Using VASP 6.6.1 with HSE06, a series of runs for InN (wurtzite) was made to locate the strain along [11-20] under uniaxial stress that gives a volume per atom of 15.32 Å³ to within 0.01 Å³. Runs are restricted to -2.4, -1.6, -0.8 and 0 %.

At 0 %, the initial value is 15.48 Å³. It is known that stretching a crystal usually gives it more volume. With the current value too high, −1.6 % is chosen next and yields 15.38 Å³. A linear estimate from the last two points puts the target near −2.56 %, so the next run is at −2.4 %, the closest available setting. It yields 15.32 Å³. That is close enough to 15.32 Å³, and the search concludes after three runs.